Let's find which biaxial strain in the (110) plane brings the strain normal to the plane of Sr2SnO4 (I4/mmm) to 1.4 %, within 0.1 %. The calculations use PBEsol in VASP. The set of possible runs is limited to -1.6, -0.8, +0.8 and +1.6 %.

We start at -0.8 % and get 0.7 %. The value so far is too low. We know that a crystal that is stretched in a plane usually gets thinner across it, so the next setting should lie on the side that corrects this. That points to -1.6 %, which gives 1.4 %. Since this is within the tolerance of the target value, there is no need for another run.